At which share of O replaced by P does the gap between filled and empty levels of Al2Ga2SnO8 (C2/m) reach 0.01 eV, within 0.10 eV? Calculations with PBE in Quantum ESPRESSO 7.5 answer this. The calculations are limited to 0, 4.17, 6.25 and 12.5 %.

The run at 4.17 % comes first and gives 1.22 eV.

This exceeds the target, but a single run cannot show the direction. At 6.25 %, the second run yields 0.85 eV.

A linear estimate from the last two runs puts the target at about 11.0 %, so we run the closest setting, 12.5 %, and get 0.00 eV.

The target, 0.01 eV, is met within tolerance, and the search ends.